**Lattice parameter a of HfTaNb2N4 (P2/m) as a function of pressure**

At which pressure does HfTaNb2N4 (P2/m) reach a lattice parameter a of 5.439 Å, to within 0.002 Å? This is settled by PET-OMat-S calculations run in UPET 0.3.1. We can run at 0, 2.5, 5 and 10 GPa, with nothing in between.

Run 1, at 0 GPa, comes out at 5.487 Å. Result too high at this point. It is known that pressure usually shortens the lattice parameters. Following that, 2.5 GPa was tried and gave 5.477 Å. Drawing a straight line through the two latest results puts the target at about 12.0 GPa, so 10 GPa is used as the nearest available setting. Result: 5.440 Å. Close enough to 5.439 Å. Done after three runs.

Below is the full list of runs, kept in the order in which they were done.

```
pressure (GPa)  a (Å)
0               5.487
2.5             5.477
10              5.440
```